Volume per atom across crystals that contain copper: looking for a match

Goal: among 9 crystals that contain copper, one with a volume per atom of 22.170 Å³, within 0.300 Å³. I run PBEsol in CP2K on the candidates one after the other.

Known beforehand for all candidates: the mean atomic mass, as follows.

| candidate | mean atomic mass (u) |
|---|---|
| CuAu3Sn4 (Pmma) | 141 |
| Cu2ICl (R-3m) | 72 |
| NaZnCuTe2 (P-4m2) | 81 |
| In7Cu2Ag2Au (P2) | 112 |
| Zr2Cu3Ag (P3m1) | 80 |
| Al3NiCu (P3m1) | 41 |
| CuRh2Se4 (spinel) | 84 |
| NiCu (R-3m) | 61 |
| Al5NiCu (Cm) | 37 |

From what I have seen before for crystals that contain copper, the mean atomic mass and the volume per atom tend to rise together. I pick candidates on that basis.

I started with Zr2Cu3Ag and got 16.212 Å³. Too low. I moved to In7Cu2Ag2Au, whose mean atomic mass is higher (112 u), and got 20.137 Å³. The last two results point, along a straight line, to a mean atomic mass near 129 u. I ran CuAu3Sn4, whose mean atomic mass is 141 u, and got 22.377 Å³. That matches 22.170 Å³ within tolerance, so I have my crystal.